## Search over thickness of a film with (0001) faces for a target band gap in SiO2 (P3_221)

At which thickness of a film with (0001) faces does SiO2 (P3_221) reach a band gap of 3.72 eV, to within 0.01 eV? This is settled by PBEsol calculations run in Quantum ESPRESSO. Available settings for the runs: 5.5, 7.3, 9.1 and 10.9 Å, and no others.

Run 1, at 7.3 Å, comes out at 3.63 eV. That is too low, and one run does not show which way to move, so a second run goes at 10.9 Å. It gives 3.76 eV. Between 7.3 Å and 10.9 Å the value must cross the target. A run at 9.1 Å, in that interval, gives 3.72 eV. That is within tolerance, so the search stops here.